Calculations with PW91 in SIESTA are used to search 12 crystals that contain strontium. The target is a formation energy of -0.4217 eV/atom, with a tolerance of 0.1000 eV/atom. One candidate is calculated at a time. Each candidate's volume per atom is available from earlier calculations. These values appear in the table that follows.

```
candidate            volume per atom (Å³)
Sr2TiRuS6 (I4/m)                   20.693
BaSrZr2O6 (Fm-3m)                  14.804
Ba2SrSn3O9 (P4/mmm)                14.640
Sr4GeTe4Se (R3m)                   34.413
SrAl2Si2 (P-3m1)                   22.877
Sr2HfTiO6 (I4/m)                   13.097
SrSi6 (Cmcm)                       19.678
Sr3LiSbO6 (R-3c)                   14.565
Sr2H3NO6 (P-62m)                   11.500
Sr2HfTiO6 (P4/mmm)                 13.264
SrCaPb2O6 (P4/mmm)                 15.959
Sr3LiNbO6 (R-3c)                   14.346
```

For crystals that contain strontium, earlier results indicate that the volume per atom and the formation energy tend to rise together. This informs which candidate to try.

1. The first candidate is Sr3LiSbO6. Its formation energy comes out as -2.5578 eV/atom.
2. The result lies below the target. We therefore turn to a crystal with a larger volume per atom: Sr2TiRuS6, at 20.693 Å³. Its value is -1.3634 eV/atom.
3. A straight line through the last two results puts the target at a volume per atom of about 25.524 Å³. Of the remaining candidates, SrAl2Si2 comes nearest, at 22.877 Å³. It gives -0.3628 eV/atom.

This is the crystal we were looking for.